Out of 13 crystals of space group R3m, I wanted one whose mean nearest-neighbour distance came to 2.067 Å within 0.030 Å. I ran MACE-MPA-0 calculations in MACE, one candidate after another.

For every candidate the mean atomic mass was already available, as listed below.

```json
[
  {"candidate": "Zr2Ti2MoC5", "mean atomic mass (u)": 43},
  {"candidate": "Re4As6S3", "mean atomic mass (u)": 99},
  {"candidate": "Al2BiP", "mean atomic mass (u)": 73},
  {"candidate": "CsLuBr2Cl2", "mean atomic mass (u)": 90},
  {"candidate": "ZnHgAsBr", "mean atomic mass (u)": 105},
  {"candidate": "Sc3AlGaN5", "mean atomic mass (u)": 30},
  {"candidate": "YSc2AlN4", "mean atomic mass (u)": 33},
  {"candidate": "Cd4Te2SeS", "mean atomic mass (u)": 102},
  {"candidate": "AlSbO3", "mean atomic mass (u)": 39},
  {"candidate": "GaTlP2", "mean atomic mass (u)": 84},
  {"candidate": "LaScB6C6", "mean atomic mass (u)": 23},
  {"candidate": "Ca2TiSnO6", "mean atomic mass (u)": 34},
  {"candidate": "Cd3PbS4", "mean atomic mass (u)": 84}
]
```

Earlier results for crystals of space group R3m showed that those with a higher mean atomic mass mostly had a larger mean nearest-neighbour distance, so I used that to guide the choice.

My first pick was Re4As6S3, with a result of 2.413 Å. Too high, so I moved to a lower mean atomic mass and tried Al2BiP, whose mean atomic mass is 73 u. The result was 2.485 Å. The step to Al2BiP led away from the target, against expectation, so the mean atomic mass did not tell the whole story. The search continued. Since the value was too high, I went for Ca2TiSnO6, with a lower mean atomic mass of 34 u. It came out at 2.061 Å. That matched the target of 2.067 Å within the tolerance, which made this crystal the answer.